This section searches 15 crystals that contain ruthenium for a Fermi velocity of 5.86 ×10⁵ m/s, with a tolerance of 0.10 ×10⁵ m/s. The Fermi velocity of each candidate is computed in turn with ABINIT 10.8.3 at the PBEsol level. Structural relaxation had been carried out beforehand with PBE.

Each candidate is listed below with its known mean atomic mass.

```
candidate   structure  mean atomic mass (u)
NiRuBi2         P-3m1                 144.4
ZnNiRuSn         P4mm                  86.0
Ru3Si           Fm-3m                  82.8
RuMo           P4/mmm                  98.5
TiTaRu2       Heusler                 107.7
ScHfRu2        P4/mmm                 106.4
YHfRu2         P4/mmm                 117.4
TaCoIrRu         Pmmm                 133.3
RuMo            P-3m1                  98.5
TiAlRu2       Heusler                  69.2
TiNbRu2       Heusler                  85.7
TaRu           P4/mmm                 141.0
TaRu3      Cu3Au type                 121.0
RuMo        CsCl type                  98.5
RuW            P4/mmm                 142.5
```

Among crystals that contain ruthenium, a higher mean atomic mass has mostly gone together with a higher Fermi velocity in earlier results, and the choice was made accordingly.

The first calculation is for ScHfRu2 and gives 6.06 ×10⁵ m/s. Because the result is too high, RuMo (P4/mmm) is calculated next, as its mean atomic mass of 98.5 u is lower. It gives 5.89 ×10⁵ m/s. With this result the search is complete: this crystal is the one required.